Which of the crystals that contain silver has the wanted formation energy

Our goal is a formation energy of -2.13 eV/atom, within 0.04 eV/atom, among 10 crystals that contain silver. We run r2SCAN+D3(BJ) in the unnamed code on one candidate at a time. For every candidate, the mean atomic mass is known beforehand and listed here.

\begin{tabular}{lrr}
\hline
candidate & structure & mean atomic mass (u) \\
\hline
AlAgSe2 & P3m1 & 73.2 \\
Ti4Al5Ag & P4/mmm & 43.4 \\
Ti2CuAg & P4mm & 66.8 \\
AgHgAsO3 & Cc & 71.9 \\
InAg6Sn & P4/mmm & 110.1 \\
AlAgTe2 & P3m1 & 97.5 \\
AlAgO2 & P3m1 & 41.7 \\
In4CuAg & I422 & 105.1 \\
Ca3Ag3SbP2 & P-62m & 69.7 \\
AlAgS2 & P3m1 & 49.7 \\
\hline
\end{tabular}

For crystals that contain silver, earlier results suggest that the mean atomic mass and the formation energy rise together: a higher mean atomic mass mostly means a higher formation energy. The choice of candidate follows this rule.

The first candidate is AlAgS2, and its formation energy comes out as -0.91 eV/atom. The value is above the target, so we go to a lower mean atomic mass. AlAgO2, with 41.7 u, gives -2.15 eV/atom. With this result, the crystal we were after has been found.